Which of 12 crystals that contain silver has a formation energy of -1.624 eV/atom, within 0.070 eV/atom? To find out, I calculated the formation energy for one candidate at a time. I used PBEsol in GPAW.

The following table gives the mean atomic mass of each candidate, which is already known.

| candidate | mean atomic mass (u) |
|---|---|
| Ag6SiSb (Pmm2) | 100 |
| InAgAuPd (F-43m) | 132 |
| Cu2AgAu (Pmm2) | 108 |
| Ag2AuAsS4 (P-42m) | 77 |
| AgAu4PdSn2 (R3m) | 155 |
| YTlAgAuO4 (P-6m2) | 83 |
| In3Ag4Au (P-6m2) | 122 |
| Ba2LaAg3O6 (P4/mmm) | 69 |
| Cs2Ag2Br3Cl3 (Fmm2) | 83 |
| Li5AlAgSn (R3m) | 36 |
| CsRb3Ag2Bi2F12 (P-4m2) | 63 |
| Sc3CdAg2Sn3 (Amm2) | 91 |

Among crystals that contain silver, a higher mean atomic mass mostly goes with a higher formation energy. This is known from earlier results. It helps us choose the next candidate. The first candidate is Cs2Ag2Br3Cl3. Its formation energy comes out as -1.127 eV/atom. This result is too high. So the next candidate should have a lower mean atomic mass. I chose CsRb3Ag2Bi2F12, with a mean atomic mass of 63 u. It gives -2.231 eV/atom. From the last two results, a straight line points to a mean atomic mass near 74 u. Among those left, Ag2AuAsS4 has the closest value, 77 u. The calculation gives 0.005 eV/atom. A straight line through the last two results puts the target at a mean atomic mass of about 67 u. Of the remaining candidates, Ba2LaAg3O6 comes nearest, with 69 u. It gives -1.647 eV/atom. The target of -1.624 eV/atom is met within the tolerance. The search over crystals took four runs.